The question was at which strain along [11-20] under uniaxial stress the density of HfTi2Nb2N5 (R-3m) comes to 8.72 g/cm³, within 0.01 g/cm³. We answered it with PBEsol calculations in Quantum ESPRESSO. The accessible settings are restricted to -2.4, -1.2, 0, +1.2 and +2.4 %.

The first run, at 0 %, gave 8.62 g/cm³. So far the result is too low. It is known that stretching a crystal usually lowers its density. The search therefore moves to -1.2 %. There the value is 8.67 g/cm³. The last two runs define a straight line that meets the target at roughly -2.4 %. The nearest setting we could use was -2.4 %, and it gave 8.72 g/cm³. This meets the tolerance. In total, the search required three runs.